Finding a crystal with a chosen volume per atom among crystals of space group P6/mmm

Using VASP with optB86b-vdW, I determine which of 10 crystals of space group P6/mmm has a volume per atom of 17.076 Å³, to within 0.300 Å³, by calculating one candidate after another. The table lists the known mean atomic mass of each candidate.

| candidate | mean atomic mass (u) |
|---|---|
| ZrB2 | 37.61 |
| NbAu2 | 162.28 |
| NbB2 | 38.18 |
| LaCu5 | 76.11 |
| TaB2 | 67.52 |
| SrGa2Pt3 | 135.38 |
| VB2 | 24.19 |
| LaNi3Cu2 | 73.68 |
| ScB2 | 22.19 |
| YPt6B2 | 142.33 |

Guide for the search: among crystals of space group P6/mmm, earlier results show that a higher mean atomic mass mostly comes with a larger volume per atom. Run 1: ScB2, with a volume per atom of 9.978 Å³. Since the result falls short of the target, I choose YPt6B2, with a higher mean atomic mass of 142.33 u. It yields 16.413 Å³. Drawing a straight line through the last two results gives a mean atomic mass of about 154.71 u for the target. Of those left, NbAu2 is closest, at 162.28 u. The result is 17.175 Å³. That matches the target of 17.076 Å³ within the tolerance, and I stop after three runs.